Target electron affinity among sheets that contain thallium

Using rev-vdW-DF2 in Quantum ESPRESSO 7.5, we look through 8 sheets that contain thallium one by one for an electron affinity of 3.118 eV, within 0.090 eV.

We already have the band gaps of all the candidates from earlier work:

```
candidate              form  band gap (eV)
Al2InTlBr8     single layer          2.378
Tl2O               2 layers          0.903
Tl4O3              2 layers          0.953
TlF                2 layers          3.232
Ti2Tl2AsPSe10  single layer          0.946
TlGeF3             2 layers          3.489
AlTlBr4        single layer          2.671
TlAuI4         single layer          0.697
```

Previous results for sheets that contain thallium point to a trend: a larger band gap mostly comes with a smaller electron affinity. The search follows this trend.

We start with Tl2O, which gives 4.011 eV. Since the value is too high, a crystal with a larger band gap comes next. That is Al2InTlBr8, at 2.378 eV, and it yields 3.863 eV. Too high, then, so we look for a larger band gap and pick TlF (3.232 eV). The result is 2.604 eV. The linear estimate from the last two results is a band gap of about 2.883 eV. The closest remaining candidate is AlTlBr4, at 2.671 eV, which gives 3.830 eV. We have stopped the search here. The closest value we found was 2.604 eV, for TlF, whereas the results to date and the guiding rule put the band gap of the wanted crystal between 2.671 eV and 3.232 eV. None of the candidates not yet tried lies within that window.